The pressure is varied for CdS (zinc blende). The aim is a density of 5.436 g/cm³, with a tolerance of 0.020 g/cm³. GPAW computes each run with LDA. The available settings are 0, 2, 4, 6 and 8 GPa. No others can be used.

First run: at 0 GPa, the value is 5.053 g/cm³. The value so far is too low. We know that pressure raises the density. The next setting is therefore 4 GPa. It gives 5.319 g/cm³. Draw a straight line through the last two points. It meets the target near 5.8 GPa. At 6 GPa, the closest setting, we get 5.438 g/cm³. This is close enough. The search is complete after three runs.